AlAuO2 (R-3m): reaching a set lattice parameter c by adjusting pressure

This part concerns AlAuO2 (R-3m). Using SevenNet-l3i5 calculations in SevenNet, I search for the pressure at which its lattice parameter c is 18.47 Å, give or take 0.01 Å. Runs are possible only at 0, 1.5, 3 and 6 GPa, so the answer has to come from these settings.

My first calculation was at 3 GPa. The result is 18.58 Å.

The value so far was too high. Since pressure usually shortens the lattice parameters, I moved to 6 GPa, on the side this points to, and obtained 18.47 Å. This meets the target within the tolerance, so I concluded the search after two runs.